## Selecting from crystals of space group P-3m1 by minimum direct gap

A minimum direct gap of 4.4 eV, within 0.1 eV, is sought among 12 crystals of space group P-3m1, calculating the candidates one by one with LAK in VASP. All structures used here had previously been relaxed with PBEsol.

For all candidates, the mean atomic mass is known in advance:

```
candidate,mean atomic mass (u)
SrCd2As2,92.5
ScGa2InO6,39.5
La2SO2,68.4
Y2SO2,48.4
AlGa3Cu4O8,38.6
SrMn2As2,69.5
Ca2GeO4,31.0
Mg3Sb2,63.3
Na2CuCl3,36.0
BaSr2Hf3O9,66.1
CaMg2Sb2,66.4
Rb4HfPtBr12,93.0
```

Earlier results for crystals of space group P-3m1 show that those with a higher mean atomic mass mostly have a smaller minimum direct gap. The choice of candidate follows this rule.

1. First, Y2SO2 is calculated, giving 4.1 eV.
2. Since the result is too low, ScGa2InO6 is taken next, with its lower mean atomic mass of 39.5 u. It gives 3.2 eV.
3. Contrary to the rule of thumb, ScGa2InO6 lies further from the target, which shows that the mean atomic mass does not decide alone. The search continues. Since the result is too low, Ca2GeO4 is taken next, with its lower mean atomic mass of 31.0 u. It gives 4.4 eV.

The crystal sought is thus found, its value meeting the target of 4.4 eV within the tolerance.